The question is simple: for which biaxial strain in the (001) plane does the strain normal to the plane of CoPdSbAs (Pmm2) come to 3.1 %, within a margin of 0.3 %? Calculations with PET-OMAD-S in UPET 0.3.1 supply the answer. Any answer has to come from a short list, since runs are available at -2.4, -1.2, +1.2 and +2.4 % and nowhere in between.

Starting at −1.2 %, we obtain 1.5 %.

So far the value is too low. Since a crystal that is stretched in a plane usually gets thinner across it, the next setting to try is −2.4 %, which gives 3.1 %.

This falls within the tolerance of the target, and the search ends after two runs.